# Selecting one of the crystals of space group Pmmm by its Young's modulus

Among 14 crystals of space group Pmmm, I looked for one with a Young's modulus of 383.51 GPa (within 10.00 GPa), calculating candidates one by one with MACE-MPA-0 in MACE.

Earlier calculations provide the mean nearest-neighbour distance for every candidate, as shown in the following table.

```
candidate	mean nearest-neighbour distance (Å)
Zr4CN3	2.302
NbCoIrRu	2.694
TiMoB4	1.961
Fe2CoNi3Pt2	2.599
TaAlB4	1.957
Zr4Al3Ga	2.981
Mg3SiTe	2.656
Hf4Ti2SiGeO16	1.929
CoAgRu2	2.540
ZrTaSiGe	2.675
NbVSi2	2.550
NbCoRuMo	2.704
Co2Ni3Pt3	2.588
Fe2Ni2PdPt3	2.661
```

The choice of the next candidate is guided by earlier results for crystals of space group Pmmm, in which a larger mean nearest-neighbour distance mostly coincided with a lower Young's modulus.

The calculation for Fe2CoNi3Pt2, the first candidate, gives 259.01 GPa. The value is too low. Moving to a smaller mean nearest-neighbour distance, the next candidate was Zr4CN3, with 2.302 Å, and it gave 389.53 GPa. This crystal is therefore the one that was sought.